The question is which strain along [0001] under uniaxial stress brings the volume per atom of Si2Ge (P3m1) to 21.125 Å³, within 0.030 Å³. It is answered by r2SCAN calculations carried out with the unnamed code. Runs are available at -1, 0, +1 and +2 % and at no intermediate or further settings.

Starting at -1 %, the calculated value is 20.775 Å³. Because stretching a crystal usually gives it more volume, a value that is too low indicates which side to search. The next setting was 0 %, and the result was 20.917 Å³. The straight line through the two most recent results crosses the target at about +1.5 %. At +1 %, the nearest setting available, the result is 21.063 Å³. Continuing in the same direction to +2 % gives 21.211 Å³, as the previous step was too short. The results for the neighbouring settings +1 % and +2 % enclose 21.125 Å³, but both miss it by more than the tolerance. The search therefore finds no suitable setting. The closest value is 21.063 Å³ for +1 %, and a straight line between the two results gives about +1.4 %.